The goal is a density of 8.016 g/cm³ for NiGe (Pnma), within 0.009 g/cm³, by adjusting the biaxial strain in the (001) plane. The runs below were done with PBE in GPAW. Runs can be set up at -0.8, 0, +0.8 and +1.6 %, but not at any setting other than these.

The first run, at 0 %, gives 7.962 g/cm³. Here it helps to recall that stretching a crystal usually lowers its density. The value is currently too low, so the next run uses -0.8 % and gives 8.021 g/cm³.

So -0.8 % does the job, giving 8.021 g/cm³. That took two runs altogether. Between the runs, an interpolation gives about -0.732 % as the setting for exactly 8.016 g/cm³.